## Choosing the share of K replaced by Cs for a desired volume per atom in KCl (rock salt)

Using PBEsol as run in VASP 6.6.1, calculations are performed for KCl (rock salt) at several values of the share of K replaced by Cs until its volume per atom lies within 0.500 Å³ of 38.094 Å³. Runs can be carried out only at 0, 25, 50, 75 and 100 %, so the answer has to be found among these settings.

At 75 %, the first run gives a value of 39.081 Å³. The result so far is too high, but with only one point the direction of change is not yet known. A second run at 50 % gives 36.726 Å³. No available setting meets the target. The neighbouring settings 50 % and 75 % give results on either side of 38.094 Å³, but both lie outside the tolerance. Of the two, 75 % comes closer, with 39.081 Å³, and a linear interpolation between them places the target at about 65 %.